In this protocol the strain along [0001] under uniaxial stress is varied until the volume per atom of Co2NiRhP2 (P-62m), calculated with PBE in the unnamed code, matches 11.668 Å³ within 0.005 Å³. Only the settings -1, 0, +1 and +2 % are admissible in the runs, which means that the search proceeds over these values alone.

We begin at +1 %, where the calculation yields 11.701 Å³.
As the current result is too high and stretching a crystal usually gives it more volume, the search continues on the side this indicates, with 0 %. That run gives 11.668 Å³.
That is close enough to the target, so the search stops at this point, having taken two runs.